## Searching among crystals that contain magnesium for a chosen minimum direct gap

The aim is to find which of 9 crystals that contain magnesium has a minimum direct gap of 3.2 eV, within 0.2 eV. The minimum direct gap is calculated with RPBE in GPAW, one candidate at a time. The geometries of the crystals come from an earlier relaxation with PBEsol.

For all candidates, the mean atomic mass is known in advance, as shown below.

| candidate | structure | mean atomic mass (u) |
|---|---|---|
| MgZnSe2 | R3m | 61.91 |
| MgSnPbBr6 | P312 | 92.18 |
| Mg4SiGeO8 | P3m1 | 23.28 |
| MgTe3 | P-42_1m | 101.78 |
| Mg2HfTiO6 | R3 | 37.10 |
| MgF2 | rutile | 20.77 |
| MgCl2 | rutile | 31.74 |
| MgCd4O5 | I-4 | 55.39 |
| MgZnTe2 | P-4m2 | 86.22 |

Earlier results for crystals that contain magnesium show that those with a higher mean atomic mass mostly have a smaller minimum direct gap. This trend guides the choice of the next candidate. The first candidate is MgCd4O5, and its minimum direct gap comes out as 0.4 eV. Since the last result is too low, MgF2 is chosen next for its lower mean atomic mass of 20.77 u. The calculation gives 7.2 eV. A straight line through the last two results puts the target at a mean atomic mass of about 41.13 u. Of the crystals left, Mg2HfTiO6 comes nearest (37.10 u), and it gives 3.9 eV. After three runs, the search ends without a match. The results so far, taken together with the rule that guided the search, indicate that the wanted crystal should have a mean atomic mass between 37.10 u and 55.39 u. None of the untried candidates falls in that range, however. The closest result was that of Mg2HfTiO6, at 3.9 eV.